## Dependence of the volume per atom of ZrGeTe (P4/nmm) on strain along [001] under uniaxial stress

Calculations with PET-OMAD-S in UPET were used to establish at which strain along [001] under uniaxial stress the volume per atom of ZrGeTe (P4/nmm) comes to 21.13 Å³, with a tolerance of 0.01 Å³. No settings other than -0.5, 0, +0.5 and +1 % are accessible in the calculations.

At 0 %, the first calculation yielded 21.09 Å³.

As the result is too low and stretching a crystal usually gives it more volume, the search was moved accordingly. With +0.5 %, 21.13 Å³ was obtained. With this result inside the tolerance, the search was concluded after two runs.